For SiGe5 (Imm2) I wanted the biaxial strain in the (001) plane at which the density reaches 4.607 g/cm³, within 0.006 g/cm³. I searched for it with optB88-vdW calculations in VASP 6.6.1. The settings are limited to -0.5, 0, +0.5 and +1 %, so any run has to use one of them.

I started at 0 %, which gave 4.589 g/cm³.
At this point the result was too low. It is known that stretching a crystal usually lowers its density, and that told me which side to search on. The next setting was -0.5 %, with a result of 4.617 g/cm³.
No setting met the tolerance. The target of 4.607 g/cm³ lies between the results for -0.5 % and 0 %, which are neighbouring settings, but neither result is close enough. The closer of the two is -0.5 %, at 4.617 g/cm³. A straight line between the two results reaches the target at about -0.32 %.